This entry tracks the search for the biaxial strain in the (111) plane that brings the mean nearest-neighbour distance of CuBr (zinc blende) to 2.435 Å, within 0.001 Å, using r2SCAN calculations in VASP. Keep in mind that results exist only at -1, 0, +1 and +2 %.

Starting at 0 %, we get 2.449 Å. The value so far is too high. Since stretching a crystal usually moves its atoms apart, the next setting to try is -1 %, which gives 2.435 Å. It is within the tolerance, so the search is done after two runs.